At which biaxial strain in the (001) plane does the volume per atom of GeO2 (rutile) come to 9.97 Å³, within 0.02 Å³? We answer this with PBE calculations in VASP. At present, runs can be done only at 0, +0.75, +1.5 and +2.25 %.

We start at 0 % and obtain 9.75 Å³. The value so far is too low. Since stretching a crystal usually gives it more volume, the next run used +1.5 %, which gave 9.96 Å³. The target, 9.97 Å³, is met within tolerance. Search complete.